Which of 15 crystals of space group Pm has a Debye temperature within 10.0 K of 462.8 K? Candidates are calculated one by one with PET-OMat-S in UPET. The following values of the mean nearest-neighbour distance come from earlier calculations on the candidates.

```
candidate    mean nearest-neighbour distance (Å)
W3MoSi7Ge                                 2.6084
Co3PdSi3Ge                                2.3189
ZrWO5                                     1.9331
Zr2NbNiSi4                                2.4904
ZrHf3Ti2N6                                2.1993
Ta3VB4                                    2.1115
HfVW2Si4                                  2.4941
Fe2CoNiB4                                 1.9562
Ta3W4Mo                                   2.6473
ZrHfNbNiSi4                               2.4852
Co2Pd2SiGe                                2.3581
CoNi4Pt3Si8                               2.3261
Sc3Al3In2N8                               1.9902
TaNb2W5C6                                 2.1645
AlInAg2Se4                                2.4941
```

The candidates are crystals of space group Pm. For such crystals of space group Pm, earlier results link a larger mean nearest-neighbour distance with a lower Debye temperature in most cases. The choice relies on this link. The search starts with HfVW2Si4, which gives 407.2 K. Below target. Next is Co2Pd2SiGe, chosen for its smaller mean nearest-neighbour distance (2.3581 Å), with the result 336.1 K. Against the trend, Co2Pd2SiGe moves the result away from the target. The search continues, with mean nearest-neighbour distance treated as a guide rather than a rule. To bring the value up, Ta3VB4 is calculated next, with a smaller mean nearest-neighbour distance of 2.1115 Å. It yields 616.6 K. Fitting a straight line to the last two points gives a target mean nearest-neighbour distance near 2.2467 Å. ZrHf3Ti2N6, with 2.1993 Å, is the nearest candidate left and gives 552.6 K. Joining the two most recent results by a straight line indicates a mean nearest-neighbour distance of about 2.3225 Å. Among those left, Co3PdSi3Ge (2.3189 Å) lies nearest and gives 460.4 K. The result matches the target of 462.8 K within the tolerance, so this crystal is the one sought.